## Selecting a crystal with a target band gap from films that contain yttrium

Among 13 films that contain yttrium, the search is for a crystal with a band gap of 2.779 eV, within 0.100 eV, and the candidates are taken one by one and calculated with PBE using VASP 6.6.1. The table below gives the mean nearest-neighbour distance of the candidates, taken from earlier calculations.

```
candidate,crystal structure,film,mean nearest-neighbour distance (Å)
YSb(001),rock salt,9.3 Å,3.049
Y2SO2(11-20),P-3m1,5.7 Å,2.315
YSc2N3(10-10),P-3m1,11.4 Å,2.150
Y2GaSn2As(010),Amm2,8.8 Å,3.000
LuYO3(11-20),P3m1,7.2 Å,2.139
LaYO3(11-20),P3m1,5.7 Å,2.198
YPt2Si2(100),P4/nmm,6.3 Å,2.545
Y2O3(11-20),P-3m1,3.7 Å,2.121
YGa2(11-20),P6/mmm,8.5 Å,2.718
LiYAlSi2(100),Imm2,8.1 Å,2.607
YTaO4(001),P2_1/c,7.5 Å,1.964
YSc4N5(100),C2/m,18.8 Å,2.178
YN(001),rock salt,4.9 Å,2.267
```

Earlier results for films that contain yttrium show that those with a larger mean nearest-neighbour distance mostly have a smaller band gap, and this trend guides the choice of candidates. The search opens with YSb(001), for which the band gap comes to 0.000 eV. This falls short of the target, and the search therefore turns to a crystal with a smaller mean nearest-neighbour distance, namely Y2SO2(11-20) (2.315 Å). Its result is 2.034 eV. From a straight line through the last two results, the target should correspond to a mean nearest-neighbour distance of roughly 2.046 Å, and the nearest remaining candidate, Y2O3(11-20) with 2.121 Å, gives 2.770 eV. It follows that this is the crystal being looked for, found after three runs.